**Search among crystals that contain niobium for a target density**

Among 10 crystals that contain niobium, one with a density of 8.26 g/cm³ is sought. The tolerance is 0.20 g/cm³. Candidates are calculated one after another with PBEsol in GPAW 26.7.0.

For every candidate, the mean atomic mass is already known. It is given in the table below.

```
candidate    structure  mean atomic mass (u)
Nb3AlCuMo3          R3                  82.1
Nb3Cr3Ga2          R32                  71.8
CaNbCrPbO6       F-43m                  48.8
ZrNb3Si2Ge2       Pmm2                  71.4
ScNbSi            Fmmm                  55.3
Li2NbSe2          Fmm2                  52.9
NbInO4            P2/c                  45.3
NbN           P6_3/mmc                  53.5
NbRu         CsCl type                  97.0
Ta3Nb3Sn2          R32                 132.4
```

For crystals that contain niobium, earlier results link mean atomic mass and density. A higher value of one mostly comes with a higher value of the other. The choice of candidates follows this.

Candidate 1 is Li2NbSe2, with a density of 4.34 g/cm³.

The result is too low. So the search turns to a higher mean atomic mass. The choice is NbRu, at 97.0 u. Its result is 10.44 g/cm³.

The straight line through the last two results points to a mean atomic mass of about 81.2 u. The next candidate is Nb3AlCuMo3, at 82.1 u. Its value is 8.76 g/cm³.

A straight line through the last two results puts the target at a mean atomic mass of about 77.7 u. Among the remaining candidates, Nb3Cr3Ga2 comes nearest, at 71.8 u. It gives 8.33 g/cm³.

This value is close enough to the target. No further crystal is checked.